# Density of LaRh2As2 (P4/nmm) as a function of biaxial strain in the (001) plane

Which biaxial strain in the (001) plane gives LaRh2As2 (P4/nmm) a density of 8.88 g/cm³, to within 0.01 g/cm³? Calculations with r2SCAN in GPAW 26.7.0 are used to find out. Consider only -1.5, -0.75, 0, +0.75 and +1.5 %, since runs at any other setting are not possible here.

At 0 %, the calculation yields 8.77 g/cm³.

With the value too low, the next setting is chosen on the side indicated by the fact that stretching a crystal usually lowers its density. This is −1.5 %, and the result is 8.88 g/cm³. The tolerance is satisfied, and the search is complete.